The task is to find which of 12 crystals of space group Cmm2 that contain silicon has a mean nearest-neighbour distance of 2.6304 Å, give or take 0.0300 Å. Each candidate is calculated in turn with MACE-MPA-0, using MACE 0.3.16.

Each candidate comes with a known mean atomic mass, as listed here.

| candidate | mean atomic mass (u) |
|---|---|
| Si5GeSn2 | 56.3 |
| SiGePb2O8 | 53.6 |
| ZrHf2SiO8 | 50.4 |
| HfSi2GeO8 | 36.3 |
| Zr2HfTa5Si4 | 114.8 |
| ZrSiSn2O8 | 40.4 |
| Hf2TiSiO8 | 46.7 |
| HfSiGeSnO8 | 43.8 |
| Zr2SiGeO8 | 34.3 |
| YScSi3N4O3 | 26.8 |
| Ta2WMoSi8 | 72.2 |
| SiGe2SnO8 | 35.0 |

Previous results for crystals of space group Cmm2 that contain silicon point to a pattern. Those with a higher mean atomic mass tend to have a larger mean nearest-neighbour distance, and this pattern steers the search. For Zr2SiGeO8, tried first, the mean nearest-neighbour distance is 1.8893 Å. The last result lies below the target, which calls for a higher mean atomic mass. The candidate Zr2HfTa5Si4, at 114.8 u, yields 2.6647 Å. Too high, so we move to a lower mean atomic mass. The choice is Ta2WMoSi8, whose mean atomic mass is 72.2 u, and its result is 2.6246 Å. That result lies within the tolerance, which makes this crystal the one being sought. The search ends after three runs.